### A screen of crystals that contain magnesium by formation energy

The question addressed here is which of 12 crystals that contain magnesium reaches a formation energy of -1.542 eV/atom, allowing a deviation of 0.090 eV/atom. Candidates were calculated singly with SevenNet-l3i5 in SevenNet 0.13.0. For each candidate, the mean nearest-neighbour distance has already been calculated. These values are collected below.

| candidate | structure | mean nearest-neighbour distance (Å) |
|---|---|---|
| MgGe2O5 | Cmcm | 1.88 |
| MgZn3O4 | R-3m | 2.15 |
| MgZnO2 | I4_1/amd | 2.12 |
| MgInHC | P4/mmm | 2.15 |
| MgZn2Cd2Te5 | Imm2 | 2.75 |
| Mg2SiGeN4 | Pc | 1.87 |
| Mg6BiSbAs2 | Ama2 | 2.73 |
| MgCdF4 | Cmmm | 2.06 |
| MgZnSi2P4 | P2_1 | 2.31 |
| MgZn3Se2S2 | R3m | 2.41 |
| MgZn2CdO4 | P3m1 | 2.02 |
| MgCuF4 | Cmmm | 1.98 |

Within crystals that contain magnesium, the mean nearest-neighbour distance and the formation energy have mostly risen together in earlier results, those with a larger mean nearest-neighbour distance having a higher formation energy. The next candidate is chosen accordingly.

Starting with MgGe2O5, the result is -1.873 eV/atom.

The next candidate is MgZn2CdO4, selected for its larger mean nearest-neighbour distance of 2.02 Å, since the previous value was too low. Its result is -1.594 eV/atom.

This is the crystal that was looked for, and the search concludes after two runs.